Here the task was to find, among 11 films with (010) faces that contain sulfur, a crystal with an ionisation energy of 4.8 eV (tolerance 0.1 eV). We worked through them one by one with r2SCAN calculations in the unnamed plane-wave code.

From earlier calculations we already had the mean nearest-neighbour distance of each candidate, listed below.

<table>
<tr><th>candidate</th><th>crystal structure</th><th>film</th><th>mean nearest-neighbour distance (Å)</th></tr>
<tr><td>Pb3Se2S(010)</td><td>Immm</td><td>6.0 Å</td><td>2.75</td></tr>
<tr><td>Ag2GeTeS2(010)</td><td>Imm2</td><td>11.9 Å</td><td>2.37</td></tr>
<tr><td>Mg2CdSeS2(010)</td><td>Cmc2_1</td><td>3.6 Å</td><td>2.40</td></tr>
<tr><td>SrSnS2(010)</td><td>P2_1/c</td><td>17.5 Å</td><td>2.69</td></tr>
<tr><td>Cu2GeS3(010)</td><td>Imm2</td><td>22.1 Å</td><td>2.23</td></tr>
<tr><td>Ga4CdBi4S(010)</td><td>R3m</td><td>4.4 Å</td><td>2.59</td></tr>
<tr><td>BaTiAg2S4(010)</td><td>I222</td><td>10.5 Å</td><td>2.43</td></tr>
<tr><td>PbSO3(010)</td><td>P2_1/m</td><td>5.3 Å</td><td>1.70</td></tr>
<tr><td>Ba2SrS3(010)</td><td>Immm</td><td>9.3 Å</td><td>3.08</td></tr>
<tr><td>Sc2TeS2(010)</td><td>Immm</td><td>12.6 Å</td><td>2.59</td></tr>
<tr><td>TiS2(010)</td><td>Pca2_1</td><td>11.8 Å</td><td>2.32</td></tr>
</table>

For films with (010) faces that contain sulfur, earlier results suggested that when the mean nearest-neighbour distance was larger, the ionisation energy was mostly lower. That steered the choice.

We picked SrSnS2(010) to start with, and it came out at 4.1 eV. Since the result was below the target, we moved to a smaller mean nearest-neighbour distance and took Mg2CdSeS2(010) (2.40 Å), which gave 6.4 eV. With the result above the target, we chose Ga4CdBi4S(010), which had a larger mean nearest-neighbour distance at 2.59 Å, and got 4.7 eV. So this crystal was the one, and the search ended.